For AlGa2InP4 (P-42m), we vary the share of P replaced by N until the volume per atom matches 19.130 Å³ to within 0.400 Å³, calculated with MACE-MPA-0 in MACE. Calculations are available only at 0, 25, 50 and 75 %.

The search begins at 75 %, with a result of 14.408 Å³.

The opening run at the edge of the range produced a value that is too low. With one side excluded, the search continues at 25 %, which yields 19.262 Å³.

The result is close enough to the target of 19.130 Å³, so no further runs are needed.

Exactly 19.130 Å³ would follow at approximately 26.4 %, by interpolation between runs.